Finding the share of Al replaced by Ga that gives LiAlO2 (P3m1) the wanted lattice parameter a

What we want is the share of Al replaced by Ga at which LiAlO2 (P3m1) has a lattice parameter a of 3.0990 Å, give or take 0.0040 Å. To find it, we run MACE-MPA-0 calculations in MACE. Before guessing, remember that the setting can only be 0, 33.3, 66.7 and 100 %, because those are the runs we are able to do.

Starting with 66.7 %, the result is 3.1245 Å. That's too high, and from one run we can't tell which way to move, so the next run is at 0 %. It gives 3.0718 Å.

A linear estimate from the last two runs points to about 34 %. Taking the nearest available setting, 33.3 %, we get 3.0977 Å. That is within the tolerance, so we stop.

To keep track, the table below lists every run in the order we made them.

| share replaced (%) | a (Å) |
|---|---|
| 66.7 | 3.1245 |
| 0 | 3.0718 |
| 33.3 | 3.0977 |